## The pressure at which TiAl3 (I4/mmm) attains a prescribed volume per atom

This search seeks the pressure for which the volume per atom of TiAl3 (I4/mmm) equals 14.68 Å³ within 0.06 Å³. All runs are PET-OMat-S calculations in UPET. Only the settings 0, 3, 6 and 9 GPa are available for calculation.

The first run, at 0 GPa, gives 15.84 Å³. The search has so far given a value that is too high. We used the fact that pressure lowers the volume per atom to choose the next setting. That setting is 3 GPa. The result is 15.40 Å³. A linear estimate gives about 7.9 GPa. The nearest setting that can be used is 9 GPa. It gives 14.71 Å³. This result matches the target of 14.68 Å³ within the tolerance. The search ends here, after three runs.